Which of the crystals that contain titanium has the wanted density of states near the Fermi level

There are 9 crystals that contain titanium to choose from, and the goal is a density of states near the Fermi level of 0.33 states/eV per atom within 0.02 states/eV per atom. Candidates are calculated in turn with r2SCAN in the unnamed code. Earlier calculations give the mean nearest-neighbour distance for every candidate, listed below.

| candidate | mean nearest-neighbour distance (Å) |
|---|---|
| TiMoCN (P4mm) | 2.1213 |
| Ti3WC4 (I4/mmm) | 2.1581 |
| TiAl4Mo (Amm2) | 2.6681 |
| Ti3Ru2 (I4/mmm) | 2.6435 |
| Ti2NiMo (P4/mmm) | 2.6618 |
| Ti5V (P-62m) | 2.8021 |
| Zr2TiN3 (P-3m1) | 2.2226 |
| TiHgPt2 (Heusler) | 2.7824 |
| Ti3VC4 (I4/mmm) | 2.1293 |

For crystals that contain titanium, earlier results link a larger mean nearest-neighbour distance to a higher density of states near the Fermi level in most cases. This is used to pick the next candidate.

First up is Ti3WC4. Its density of states near the Fermi level comes out at 0.28 states/eV per atom. Since the value falls short, a candidate with a larger mean nearest-neighbour distance comes next. That is Zr2TiN3 (2.2226 Å), which gives 0.34 states/eV per atom. That result is within the tolerance of the target, so this is the crystal the search was after.